I am looking for the biaxial strain in the (001) plane at which the volume per atom of Si2GeN4 (Pm) comes to 11.68 Å³ (within 0.03 Å³), using PBE in GPAW. My runs are restricted to -2, -1, 0, +1 and +2 %.

At 0 % I get 11.39 Å³. The value so far was too low. Since stretching a crystal usually gives it more volume, I moved to +2 %, on the side this points to, and obtained 11.68 Å³. This meets the target: at +2 % the result is 11.68 Å³, after two runs in total.